# The biaxial strain in the (001) plane that gives CdTe (zinc blende) a chosen band gap

For CdTe (zinc blende), the aim is to locate the biaxial strain in the (001) plane at which the band gap equals 0.821 eV within 0.007 eV. The runs below were done with PBE+D3(BJ) in PySCF 2.15.1. Structural relaxation was done separately, with PBEsol, prior to the calculations reported here. For this question the available runs cover 0, +0.5, +1 and +1.5 % only.

The first run, at 0 %, gives 0.837 eV. Too high at the extreme setting, so the next run moves inward. At +1 % the result is 0.762 eV.

The target lies between the results at 0 % and +1 %, so the next run is at +0.5 %, between the two, and gives 0.800 eV. Between the neighbouring settings 0 % and +0.5 % the result passes the target of 0.821 eV, but neither of them lands within the tolerance. The best available is 0 %, which gives 0.837 eV, and a straight line drawn between the two results meets the target at about +0.22 %.

For reference, every run mentioned so far appears below, in the sequence in which it was performed.

| strain (%) | band gap (eV) |
|---|---|
| 0 | 0.837 |
| 1 | 0.762 |
| 0.5 | 0.800 |